This experiment determines, with PBE in SIESTA, the strain along [111] under uniaxial stress at which Cu (fcc) has a density within 0.007 g/cm³ of 8.764 g/cm³. No setting other than 0, +1, +2 and +3 % can be used in the runs.

The first run is made at 0 % and gives 8.907 g/cm³. The current result is too high. It is known that stretching a crystal usually lowers its density, so the search moves to +1 %, where the value is 8.865 g/cm³. Drawing a straight line through the two latest results puts the target near +3.4 %, so the next run is at +3 %. It gives 8.761 g/cm³. That lies within the tolerance, and no further runs are needed.